At which pressure does the lattice parameter a of LaS (rock salt) reach 5.713 Å, within 0.006 Å? Calculations with PBEsol in VASP 6.6.1 are used to find out. The available settings are limited to 0, 1.5, 3, 4.5 and 6 GPa.

First up is 0 GPa, giving 5.804 Å.
The value so far is too high. Since pressure usually shortens the lattice parameters, the next run uses 3 GPa, which gives 5.744 Å.
Using a straight line through the two latest runs, the estimate is about 4.5 GPa. The nearest setting available is 4.5 GPa. Result: 5.717 Å.
This is close enough to 5.713 Å, and the search ends.